Picking one of the crystals of space group P-6m2 by its maximum zone-centre phonon frequency without LO shift

Which crystal should we pick? The candidates are 11 crystals of space group P-6m2. The goal is a maximum zone-centre phonon frequency without LO shift of 657 cm⁻¹, within 20 cm⁻¹. We compute the maximum zone-centre phonon frequency without LO shift of each candidate separately, with PBEsol in the unnamed plane-wave code. The table below lists the bulk modulus for each candidate. These values come from earlier calculations.

| candidate | bulk modulus (GPa) |
|---|---|
| PtRu5 | 332.8 |
| InCuAu2 | 121.0 |
| TaW2C3 | 371.5 |
| W2MoC3 | 396.6 |
| Zr3HfN4 | 268.4 |
| Cu2AgSb | 101.2 |
| V2CN | 273.4 |
| ZrHfNb2N4 | 302.1 |
| TiTaCN | 281.8 |
| TiNi6Si4 | 204.3 |
| HfTiN2 | 279.3 |

Among crystals of space group P-6m2, a higher bulk modulus mostly goes with a higher maximum zone-centre phonon frequency without LO shift. This guides our choice.

We begin with HfTiN2. Its calculated maximum zone-centre phonon frequency without LO shift is 687 cm⁻¹.

Above the target, so the next candidate should have a lower bulk modulus. Zr3HfN4, at 268.4 GPa, gives 650 cm⁻¹.

This crystal meets the target, 657 cm⁻¹, and we stop after two runs.